I sought the pressure at which the density of FeCoPb2O6 (Fm-3m) comes to 10.005 g/cm³ with a tolerance of 0.030 g/cm³, running LDA calculations in VASP 6.6.1 at several settings. The available data are limited to the settings 0, 4, 8 and 12 GPa.

A first calculation at 0 GPa yields 9.806 g/cm³. The value so far is too low. Since pressure raises the density, I move to 8 GPa, which gives 10.180 g/cm³. Drawing a straight line through the two most recent points, I expect the target at about 4.3 GPa. The nearest setting I can use is 4 GPa, giving 10.005 g/cm³. The result falls within the tolerance, and three runs were enough to reach it.